The search covers 15 crystals that contain phosphorus and looks for a mean nearest-neighbour distance of 2.4548 Å within 0.0300 Å. Each candidate is calculated in turn with PBE in VASP 6.6.1.

The mean atomic mass of each candidate is already known:

```
candidate,mean atomic mass (u)
Mg2PBr (R3m),40
Ga2P3H3O9 (P6_3/m),22
CrP (rock salt),41
Li4Fe3MoP4 (Amm2),35
AlGa4P5 (I-4m2),46
In2B3PN4 (Imm2),35
Ag3PO4 (P-43n),52
BP (NiAs type),21
SnPTe3 (P2_1/c),106
SiGe2P4 (P2_1/m),42
AlGaIn2As2P2 (Cm),67
Ta2AsP (P-6m2),117
Al8Bi4As3P (R3m),82
AlIn4SbP4 (Cm),73
NbCo2ReP2 (Pmn2_1),76
```

Among crystals that contain phosphorus, earlier results show that a higher mean atomic mass mostly goes with a larger mean nearest-neighbour distance. This guides the choice of candidates.

First, SnPTe3 is calculated. Its mean nearest-neighbour distance is 2.5677 Å. Too high. A candidate with a lower mean atomic mass is next, Al8Bi4As3P (82 u), which gives 2.5362 Å. Next, with a lower mean atomic mass: AlIn4SbP4 (73 u), giving 2.5358 Å. This is too high, so the next candidate has a lower mean atomic mass: Ag3PO4, with 52 u. It gives 1.8836 Å. A straight line through the last two results puts the target at a mean atomic mass of about 70 u. Of the remaining candidates, AlGaIn2As2P2 comes nearest (67 u) and gives 2.4607 Å. The crystal therefore meets the target 2.4548 Å, which completes the search.